**Solving for the pressure at which Si8GeC7 (P3m1) reaches a target mean nearest-neighbour distance**

The question is at which pressure the mean nearest-neighbour distance of Si8GeC7 (P3m1) reaches 1.910 Å. A tolerance of 0.001 Å is allowed. Calculations with rev-vdW-DF2 in VASP answer it. We can run the calculation at 0, 1, 2 and 4 GPa, and at no other setting.

At 1 GPa, the first run yields 1.919 Å.

The value so far is too high. We know that pressure usually brings the atoms closer together. The next setting is therefore 4 GPa. It gives 1.910 Å. The target of 1.910 Å is met within the tolerance. The search stops here.